In this part we want to find the biaxial strain in the (001) plane at which the mean nearest-neighbour distance of AlGa5P6 (Cm) reaches 2.3910 Å, within 0.0009 Å. To answer this we ran calculations with MACE-MPA-0 in MACE 0.3.16. Only the settings 0, +1.5, +3 and +4.5 % were possible for the runs.

The run at 0 % comes out at 2.3837 Å. Our current value is too low. From physics we expect that stretching a crystal usually moves its atoms apart. Following that, we chose +1.5 %, and it gave 2.3905 Å. This is close enough to 2.3910 Å, and we are done after two runs.